## The mean nearest-neighbour distance of crystals that contain indium: looking for a match

Among 13 crystals that contain indium, the search is for a crystal with a mean nearest-neighbour distance of 2.4966 Å, allowing 0.0300 Å. Each candidate's mean nearest-neighbour distance is computed in turn with PET-OMat-S in UPET 0.3.1. For each candidate, the mean atomic mass is available in advance, as shown here.

```
candidate    structure  mean atomic mass (u)
Ga2InAsN2         P3m1                 59.53
BaTiInSi2         Cmmm                 71.24
Zr2AlInN4         Cmmm                 47.53
Al2In2As3P        Pmm2                 67.42
ScAlGa3InN6         R3                 40.00
InNi2Sb         Pmn2_1                 88.49
InPd4Sn2Sb      I4/mmm                112.46
AlGaInP3            Cm                 50.74
Li2In             Cmcm                 42.90
In4CN3           Pm-3m                 64.16
Y3Sc3InN7          R3m                 43.89
In2CuAgSe4       I-42m                 89.62
InNi3           I4/mmm                 72.72
```

The choice of candidates is guided by a trend seen in earlier results for crystals that contain indium, in which a higher mean atomic mass is mostly accompanied by a larger mean nearest-neighbour distance.

For InNi3, the first crystal examined, the result is 2.6118 Å. Since the value is too high, the next candidate should have a lower mean atomic mass. In4CN3, with 64.16 u, gives 2.3695 Å. Linear estimation gives a mean atomic mass of about 68.65 u for the target. Among the candidates left, Al2In2As3P lies nearest at 67.42 u, and its result is 2.4986 Å. The result identifies this crystal as the one sought, which concludes the search.